Searching among crystals of space group Cm for a crystal with a chosen minimum direct gap

Using Quantum ESPRESSO 7.5 with PBE, the workflow calculates the minimum direct gap of 9 crystals of space group Cm one by one until it finds a value of 0.640 eV, within 0.040 eV. Structural relaxation was carried out earlier with PBEsol, and the relaxed structures served as input for these calculations.

Already known for every candidate, the mean atomic mass is given in the following table.

```
candidate   mean atomic mass (u)
Y2Sc2GaN5                  40.75
Y2Sc2AlN5                  36.47
MgCd5TeSe5                 92.40
Cd10Se9S                   93.34
GaAlP2                     39.66
Y2Sc2InN5                  45.26
Al3In2P4N                  44.85
AlGaIn2O6                  42.23
MgZn2CdO4                  41.43
```

In earlier results for crystals of space group Cm, crystals whose mean atomic mass is higher mostly have a minimum direct gap that is smaller, which serves as a guide for the selection. The search starts with AlGaIn2O6, and the calculation gives 1.613 eV. Since the result lies above the target, a crystal with a higher mean atomic mass is taken next: MgCd5TeSe5, at 92.40 u, which gives 0.657 eV. The result matches the target of 0.640 eV within the tolerance, so the search stops with this crystal.